The objective is to find, among 13 crystals that contain carbon, a crystal whose Young's modulus is 297.57 GPa within 9.00 GPa. Each candidate is calculated separately with PET-OMAD-S in UPET. The table below lists the formation energy of each candidate, as known from earlier calculations.

```
candidate	formation energy (eV/atom)
TiRuMo2C2 (Imm2)	-0.1963
HfMoCN (P-3m1)	-0.5958
Ta2Nb2BC (P-3m1)	-0.4720
Si3GeSnC3 (R3m)	0.3407
Hf2NbC2N (P3m1)	-1.1906
Ti2Mo2CN (I-4m2)	-0.6994
TaNb5CN5 (P3m1)	-1.1041
Hf2Ti2C3N (R3m)	-1.2191
Ta3NbCN3 (Cm)	-0.6745
NbAl2C3 (Immm)	0.1197
TaNb3V2C6 (C2/m)	-0.5660
Ta3P2C (R32)	-0.6334
TiTa3C4 (Pm-3m)	-0.8001
```

The selection relies on a trend seen in earlier results for crystals that contain carbon: those with a higher formation energy mostly have a lower Young's modulus.

A first calculation, for Hf2NbC2N, gives 408.75 GPa. Since the result exceeds the target, the next candidate should have a higher formation energy. This is Ta3P2C (-0.6334 eV/atom), which gives 299.72 GPa. This crystal matches the target of 297.57 GPa within the tolerance. The search ends after two runs.